**Progress on adjusting pressure to bring the band gap of MgSnO2 (P4mm) to a target value**

For MgSnO2 (P4mm), the task is to tune the pressure until the band gap is 0.70 eV, within 0.04 eV. Each setting is calculated with LDA in FLEUR MaX-R8.1. Before these calculations, the structures had already been relaxed with r2SCAN+D3(BJ). The available settings are 0, 2, 4, 6 and 8 GPa, and any answer must come from this list.

Our first calculation was done at 0 GPa. It gives 1.52 eV.

The first run already used the setting at the end of the range, and its value came out too high. Only settings on one side remain, so the next run used 2 GPa, which gave 1.24 eV.

A linear estimate from the two most recent runs gives about 5.9 GPa. The nearest available setting is 6 GPa, which yields 0.84 eV.

Drawing a straight line through the last two results puts the target at roughly 7.4 GPa. The next run was therefore at 8 GPa, the nearest available setting, and gives 0.68 eV.

The target is met at 8 GPa with 0.68 eV. In total the search needed four runs.